Strain along [001] under uniaxial stress as a means of setting the density of ReO3 (ReO3 type)

The question addressed here is what strain along [001] under uniaxial stress gives ReO3 (ReO3 type) a density of 7.21 g/cm³, within 0.01 g/cm³. It is answered by a sequence of MACE-MPA-0 calculations in MACE. Calculations are available only at the following settings: -1, 0, +1 and +2 %.

A first calculation at 0 % returns 7.14 g/cm³. So far the result is too low. It is known that stretching a crystal usually lowers its density. The search therefore moves to -1 %, which yields 7.20 g/cm³. The deviation from the target is within the tolerance, and the search stops here.